We want the biaxial strain in the (0001) plane at which LaAlO3 (R-3c) has a mean nearest-neighbour distance of 2.034 Å, to within 0.002 Å, and we find it with PBE calculations in SIESTA 5.4.2. The choice is limited to the settings that can actually be calculated, namely -2, -1, 0, +1 and +2 %.

The first run, at +2 %, gives 2.065 Å. Physics gives a clear hint here, since stretching a crystal usually moves its atoms apart. As the value so far is too high, the next step is 0 %, which yields 2.043 Å.

Drawing a straight line through the last two results puts the target near -0.8 %. We take -1 %, the closest setting on offer, and get 2.033 Å. That is close enough, and the search ends.

The following table gathers the runs from start to finish, in the order they were made.

```json
[
  {"strain (%)": 2, "mean nearest-neighbour distance (Å)": 2.065},
  {"strain (%)": 0, "mean nearest-neighbour distance (Å)": 2.043},
  {"strain (%)": -1, "mean nearest-neighbour distance (Å)": 2.033}
]
```